The aim is to find the biaxial strain in the (0001) plane that gives AlN (wurtzite) an isotopically pure lattice thermal conductivity at 300 K of 309.77 W/(m K), to within 6.00 W/(m K). Runs with PBEsol in GPAW 26.7.0 settle the question. Runs are available only at the following settings: -2, -1, 0, +1 and +2 %.

The first calculation is done at -1 % and comes out at 338.97 W/(m K). Since the result lies above the target and one run says nothing about the trend, a second run is made at -2 %. It yields 363.69 W/(m K). From a straight line through the two latest results, the target should be reached at roughly +0.2 %. At 0 %, the nearest setting available, the result is 311.39 W/(m K). This is close enough to 309.77 W/(m K), so no further runs are needed.